# A search over pressure for a chosen volume per atom of GaInCu2S4 (I-42m)

This search concerned the pressure needed for GaInCu2S4 (I-42m) to reach a volume per atom of 18.5 Å³, within 0.1 Å³. The volume per atom was calculated with PET-OMAD-S, using UPET 0.3.1. Only the settings 0, 1.5, 3, 4.5 and 6 GPa were available for the runs.

At 0 GPa, the first run gave 19.5 Å³.

The result up to this point had been too high. As pressure lowers the volume per atom, 3 GPa lay on the side that should correct this, and it gave 18.8 Å³.

A straight line through the last two runs reached the target at about 4.3 GPa. The nearest available setting was 4.5 GPa, which gave 18.5 Å³.

That value was close enough to 18.5 Å³, and no further runs were made. In total the search took three runs.